Finding the share of Se replaced by S that gives ZnCd3Se4 (Pmm2) a chosen bulk modulus

The aim is to find the share of Se replaced by S for which ZnCd3Se4 (Pmm2) has a bulk modulus of 57 GPa, with a tolerance of 1 GPa. Each run is a calculation with PBE in the unnamed code. Calculations are available only at the following settings: 0, 25, 50, 75 and 100 %.

At 75 %, the first run gives 54 GPa.
This value is too low. With only one run we cannot tell in which direction to move, so we try 25 % next and get 49 GPa.
The last step went the wrong way, so the next run is at 100 %, on the other side. It gives 57 GPa.
This is within the tolerance, so the search stops here.